Ta3Nb3C2N4 (Cm): choosing the pressure to reach a given mean nearest-neighbour distance

This section determines the pressure at which Ta3Nb3C2N4 (Cm) has a mean nearest-neighbour distance of 2.186 Å, to within 0.001 Å, using r2SCAN calculations in the unnamed code. Only a fixed set of settings could be run, namely 0, 2.5, 5 and 7.5 GPa.

The first run, at 0 GPa, gave 2.196 Å. It is known that pressure usually brings the atoms closer together. Because the current value was too high, this pointed to 5 GPa as the next setting, and the run there gave 2.186 Å. I reached the target after two runs: 5 GPa gives 2.186 Å.